From a set of 10 crystals of space group Cm, a crystal with a mean nearest-neighbour distance of 2.64 Å, within 0.04 Å, is to be found by successive MACE-MPA-0+D3(BJ) calculations with MACE.

The following table gives the mean atomic mass of each candidate, which is known in advance.

```
candidate,mean atomic mass (u)
NaLaZr2O6,44.0
GaIn2Se2S,81.6
NbVO5,32.0
Bi3Sb3Te5Se4,129.7
Sb4TeSe4O,94.7
Bi3SbTe6,151.4
Ga3In3AsP5,65.3
Ti3VO8,26.9
Ga2In3As5,85.9
HfSiC2,57.6
```

The choice of candidates is guided by earlier results for crystals of space group Cm, in which those with a higher mean atomic mass mostly show a larger mean nearest-neighbour distance.

Bi3Sb3Te5Se4 is calculated first and gives 2.96 Å. Since this result is too high, a crystal with a lower mean atomic mass is selected next: Sb4TeSe4O, with 94.7 u, which gives 2.64 Å. This crystal is therefore the one sought, and the search was ended after two runs.